Which of 8 crystals that contain indium has a volume per atom of 11.433 Å³, within 0.600 Å³? We calculated the volume per atom for one candidate at a time with PBEsol in VASP.

The candidates with their known mean atomic mass:

```
candidate    structure  mean atomic mass (u)
InCu2Au2Sb        I4mm                126.27
Al3GaIn4Sb8      I-4m2                 99.00
In5Ag4Au3           Cm                133.04
AlInAu2S4       P222_1                 83.00
Sc3InN4           P2/c                 38.21
LiIn2H6           P321                 26.96
AlInAg2Se4         I-4                 84.18
AlIn2SbN2         P3m1                 67.73
```

Going by earlier results for crystals that contain indium, candidates with a higher mean atomic mass should mostly have a larger volume per atom, so the choice is made on that basis.

Starting with Al3GaIn4Sb8, we obtain 31.750 Å³. The result is above the target, so we moved to LiIn2H6, whose mean atomic mass is lower at 26.96 u. It gives 11.534 Å³. So this is the one, and the search is complete after two runs.